**Screening crystals that contain aluminium for a target maximum zone-centre phonon frequency without LO shift**

The task was to identify which of 14 crystals that contain aluminium has a maximum zone-centre phonon frequency without LO shift of 675 cm⁻¹ within 20 cm⁻¹. The maximum zone-centre phonon frequency without LO shift was computed successively for individual candidates with PET-OMat-S in UPET 0.3.1. Values of the mean nearest-neighbour distance from earlier calculations are collected for all candidates in the following table.

<table>
<tr><th>candidate</th><th>mean nearest-neighbour distance (Å)</th></tr>
<tr><td>Al7Pb (P4/mmm)</td><td>2.880</td></tr>
<tr><td>YAl2Ga4SbN8 (I-4m2)</td><td>1.985</td></tr>
<tr><td>Ti2AlGa (Pmmm)</td><td>2.807</td></tr>
<tr><td>Sc3AlGa2N6 (Cm)</td><td>1.989</td></tr>
<tr><td>Al6Co2Ni (P-3m1)</td><td>2.443</td></tr>
<tr><td>TiAl2GaSb4 (P-4m2)</td><td>2.704</td></tr>
<tr><td>Y3Sc4AlN8 (Pm)</td><td>2.224</td></tr>
<tr><td>Al5Cu (Pmmn)</td><td>2.698</td></tr>
<tr><td>Al4CoNiIr2 (P4/mmm)</td><td>2.552</td></tr>
<tr><td>Ti6AlNi (Pm-3)</td><td>2.532</td></tr>
<tr><td>Al2NiRu (P4/mmm)</td><td>2.556</td></tr>
<tr><td>Al2FeBiO6 (R3)</td><td>1.958</td></tr>
<tr><td>Al4NiPd (P4/mmm)</td><td>2.491</td></tr>
<tr><td>Sc2AlInN4 (Cmmm)</td><td>2.183</td></tr>
</table>

Earlier results establish a tendency within crystals that contain aluminium: those with a larger mean nearest-neighbour distance mostly have a lower maximum zone-centre phonon frequency without LO shift. The candidates were chosen with this in mind.

1. We began with Ti2AlGa, for which the maximum zone-centre phonon frequency without LO shift is 305 cm⁻¹.
2. With the value below the target, the search moved to Y3Sc4AlN8, a crystal with a smaller mean nearest-neighbour distance (2.224 Å), which gives 651 cm⁻¹.
3. Linear estimation from the two most recent results points to a mean nearest-neighbour distance of about 2.184 Å. Among the remaining crystals, Sc2AlInN4, with 2.183 Å, is closest and gave 643 cm⁻¹.
4. The result for Sc2AlInN4 runs counter to the rule of thumb, and the mean nearest-neighbour distance therefore cannot be the only consideration. To raise the result, we selected a crystal with a smaller mean nearest-neighbour distance: YAl2Ga4SbN8, at 1.985 Å. Its calculation yields 665 cm⁻¹.

The result lies within the tolerance, and this crystal is therefore the one sought.